Selecting from films with (0001) faces by surface energy

Which of 11 films with (0001) faces has a surface energy of 0.86 J/m², within 0.06 J/m²? We calculate the surface energy with LDA in CP2K, one candidate at a time. Earlier calculations supply the mean nearest-neighbour distances listed here for all candidates.

| candidate | crystal structure | film | mean nearest-neighbour distance (Å) |
|---|---|---|---|
| Ga2O3(0001) | R-3c | 6.7 Å | 1.859 |
| Y(0001) | hcp | 8.4 Å | 3.387 |
| Cu2Sn3(0001) | P6_3/mmc | 6.3 Å | 2.623 |
| Te(0001) | P3_121 | 7.9 Å | 3.021 |
| AlCoO3(0001) | R-3 | 8.6 Å | 1.797 |
| Al(0001) | P6_3/mmc | 11.8 Å | 2.790 |
| Y2O3(0001) | R-3c | 5.0 Å | 2.078 |
| La2O3(0001) | P-3m1 | 6.0 Å | 2.399 |
| Si3N4(0001) | P6_3/m | 5.8 Å | 1.648 |
| Ge3N4(0001) | P6_3/m | 6.2 Å | 1.751 |
| Al2S3(0001) | R-3c | 10.9 Å | 2.327 |

In films with (0001) faces, a larger mean nearest-neighbour distance usually comes with a lower surface energy, according to earlier results. The search relies on this.

1. For Ga2O3(0001), the first candidate, the calculation gives 1.27 J/m².
2. That is too high, so the next candidate has a larger mean nearest-neighbour distance: Y2O3(0001), at 2.078 Å. It gives 1.66 J/m².
3. Against the rule of thumb, Y2O3(0001) lands further from the target. The mean nearest-neighbour distance is clearly not the only factor. Since the value is too high, we choose Cu2Sn3(0001), whose mean nearest-neighbour distance is larger at 2.623 Å. Its result is 0.86 J/m².

This crystal is the one the search looks for, and the search ends after three runs.